Finding among point defects in crystals that contain oxygen a crystal with a given change in volume per atom

The target is a change in volume per atom of 2.3 %, within 0.4 %, and the candidates are 13 point defects in crystals that contain oxygen. Calculations with PET-OMAD-S+D3(BJ) in UPET are run for one candidate after another. The following table gives the distance to the site's neighbours of the candidates, as obtained in earlier calculations.

```
candidate,crystal structure,defect,mean distance to neighbours (Å)
TiSi2GeN4O2,P1,25% Cl,2.26
SiGe3O8,Pmmm,"Ga-doped, cell of 48 atoms",1.91
MgZnO2,Pmma,"25% Al, +2% biaxial strain in the (100) plane",1.91
Bi2S2O,P4/nmm,25% Te,3.02
MgAl2O4,spinel,12.5% Se,2.35
TiO2,P4_2/mnm,"In-doped, +1.2% biaxial strain in the (001) plane, cell of 24 atoms",2.12
Ba2HfPbO6,P4/mmm,"Ni-doped, cell of 40 atoms",1.94
BaSrO2,C2/m,"25% La, −3.6% biaxial strain in the (11-20) plane",2.54
LiAlO2,P4_12_12,12.5% Mg,1.98
Y2O3,P-3m1,"Al-doped, cell of 45 atoms",2.37
KNaTa2O6,P4/mmm,"Nb-doped, cell of 30 atoms",1.97
Ga3InCu4O8,P2/m,"Si-doped, cell of 32 atoms",1.84
GaInCu2O4,P-3m1,"Hg-doped, cell of 32 atoms",2.28
```

For point defects in crystals that contain oxygen, earlier results indicate that the change in volume per atom is mostly larger where the distance to the site's neighbours is larger. The search uses this to decide which candidate to try.

1. The first candidate is Nb-doped KNaTa2O6, with a calculated change in volume per atom of 0.0 %.
2. The last result falls short of the target, so In-doped TiO2 is calculated next, with a larger distance to the site's neighbours of 2.12 Å. It gives 2.0 %.

In-doped TiO2 meets the target with 2.0 %, after two runs.